Task: find the strain along [0001] under uniaxial stress that brings the band gap of GaN (wurtzite) to 1.958 eV (tolerance 0.002 eV). Method: PBEsol, program: VASP. The calculations are restricted to the settings -1.6, -0.8, 0, +0.8 and +1.6 %.

At 0 %, the first run yields 1.901 eV. Too low, direction unknown. Second run at +0.8 %: 1.832 eV. A line through the last two points meets the target at about −0.66 %. The run at −0.8 %, the nearest setting, yields 1.954 eV. The value moved toward the target but did not reach it. Going further, to −1.6 %, gives 1.959 eV. The deviation from the target 1.958 eV is within the tolerance. The search ends here. The interpolated setting for exactly 1.958 eV is about −1.440 %.